The task is to find which of 14 crystals that contain titanium comes to a degree of spin polarisation near the Fermi level of 39.94 %, allowing 4.00 %. The candidates are calculated with PBEsol in GPAW, one at a time.

The following table gives the mean atomic mass of all candidates, which is known beforehand.

| candidate | structure | mean atomic mass (u) |
|---|---|---|
| TiVO3 | cubic perovskite | 29.36 |
| Cs2HfTiBr6 | P-3m1 | 97.16 |
| Ti2Si3Sn2C3 | P3m1 | 45.34 |
| TiMnZnPb | Pmm2 | 93.85 |
| TiNbO4 | R-3m | 34.13 |
| Li2TiNiS4 | P2/m | 31.09 |
| TiCrB3 | Cmcm | 26.46 |
| TiW | P4/mmm | 115.85 |
| TiRuBi2O6 | P4/mmm | 66.29 |
| TiSi2SnC2 | P3m1 | 41.13 |
| Ba2TiRuO6 | P4/mmm | 51.96 |
| HfTiCr2N2 | Pm | 59.73 |
| TiCo3Cu4 | P3m1 | 59.86 |
| LiTiFePt | F-43m | 76.43 |

For crystals that contain titanium, previous calculations suggest that a higher mean atomic mass usually goes together with a smaller value of the degree of spin polarisation near the Fermi level. The search made use of this trend.

1. For the first candidate, Li2TiNiS4, the calculated degree of spin polarisation near the Fermi level is 23.13 %.
2. This is too low, so the next candidate has a lower mean atomic mass: TiCrB3, with 26.46 u. It gives 42.09 %.

With 42.09 %, TiCrB3 is close enough to 39.94 %, and the search ends after two runs.